### Thickness of a hydrogen-capped film with (110) faces required for a given ionisation energy in SiGe (zinc blende)

The thickness of a hydrogen-capped film with (110) faces at which SiGe (zinc blende) attains an ionisation energy of 4.48 eV, within 0.01 eV, is sought through calculations with LDA in GPAW. All structures are those obtained by prior relaxation with PBEsol. The runs are restricted to 5.9, 7.9, 9.8 and 11.8 Å.

The first run, at 9.8 Å, gives 4.52 eV. The result exceeds the target, and a single run fixes no direction, so a trial at 5.9 Å is made, giving 4.72 eV. The last step went the wrong way, so 11.8 Å, on the other side, is next, giving 4.48 eV. This meets the target within the tolerance and concludes the search.